The task was to find the biaxial strain in the (001) plane that brought the mean nearest-neighbour distance of RuSi (CsCl type) to 2.541 Å, within 0.002 Å. Calculations were done with RPBE in VASP 6.6.1. Only the settings -1, 0, +1 and +2 % were accessible to the calculations.

A first run at 0 % gave 2.553 Å.

So far the value had been too high. As stretching a crystal usually moves its atoms apart, the search continued at −1 %, where the result was 2.541 Å. At −1 %, with 2.541 Å, the target of 2.541 Å was met. The search took two runs.